Goal: a formation energy of −0.652 eV/atom ± 0.100 eV/atom among 9 crystals of four elements. Candidates are calculated one by one (PBE, the unnamed code). From earlier calculations, the candidates have the following mean nearest-neighbour distances.

```
candidate   structure  mean nearest-neighbour distance (Å)
CdPb3TeSe3         Cm                                2.883
BaSrTi2O6       Fm-3m                                2.155
Zr2NbMoC4        C2/m                                2.252
Ti2SiPbO6      P4/mmm                                2.102
Li2TaNbO6         R-3                                1.999
Mg6Zn2AlN      P4/mmm                                2.455
FeAuSeO        P4/nmm                                2.392
Y2TaNbO8           P1                                2.031
AlGa2As2N        P3m1                                2.222
```

Earlier results for crystals of four elements show that those with a larger mean nearest-neighbour distance mostly have a higher formation energy. This guides the choice.

1. First: Y2TaNbO8, giving −3.124 eV/atom.
2. Too low. Next is Mg6Zn2AlN, whose mean nearest-neighbour distance is larger (2.455 Å). Result: 0.199 eV/atom.
3. A straight line through the last two results puts the target at a mean nearest-neighbour distance of about 2.346 Å. Nearest among those left is FeAuSeO (2.392 Å), which gives −0.253 eV/atom.
4. By a straight line through the last two results, the target lies at a mean nearest-neighbour distance of about 2.336 Å, so Zr2NbMoC4 (2.252 Å) is next: −0.630 eV/atom.

This is the crystal sought. The search took four runs.